### Finding the pressure that gives TaC (rock salt) a chosen electron mean free path at 300 K

For TaC (rock salt), the question is which pressure brings the electron mean free path at 300 K to 5.4 nm within 0.1 nm. Calculations with PBEsol in the unnamed plane-wave code were used to find out. In practice, runs were possible at the following settings and no others: 0, 5, 10 and 15 GPa.

At 15 GPa, the first calculation gives 5.7 nm. The first run used the setting at one end of the available range, and the value it gave was too high. This meant that only the settings on one side of it were left to try, so the next run used 5 GPa, which gave 5.1 nm. A linear estimate from the last two runs puts the target at roughly 10.0 GPa, so the next run was at 10 GPa, the closest setting available. It gives 5.4 nm. This is within the tolerance, so the search ended here.